The aim is to find the biaxial strain in the (001) plane at which PdWSi (Pnma) has a mean nearest-neighbour distance of 2.455 Å within 0.001 Å, using PBE calculations in VASP. Runs are available only at -1, 0, +1 and +2 %.

The search starts at +1 %, where the value is 2.440 Å. Since the result lies below the target and the direction of change is not yet known, a second run follows at 0 %: 2.447 Å. A straight line through the last two runs reaches the target at about -1.1 %. The nearest available setting, -1 %, gives 2.455 Å. This is within the tolerance, and the search ends.